## Finding the strain along [1-100] under uniaxial stress that gives ZrTaCN (P3m1) a target volume per atom

This search asks which strain along [1-100] under uniaxial stress gives ZrTaCN (P3m1) a volume per atom of 11.69 Å³, within 0.02 Å³. The calculations are done with PBEsol in Quantum ESPRESSO. Runs can be done at -2.4, -1.2, 0, +1.2 and +2.4 %, but not at any setting in between or beyond.

A first calculation at -1.2 % yields 11.62 Å³. So far the value is too low. Since stretching a crystal usually gives it more volume, the next setting to try is +1.2 %, which gives 11.78 Å³. A linear estimate from the last two runs points to about -0.1 %. We use 0 %, the nearest setting we can run, and obtain 11.70 Å³. That meets the target of 11.69 Å³. The search is complete after three runs.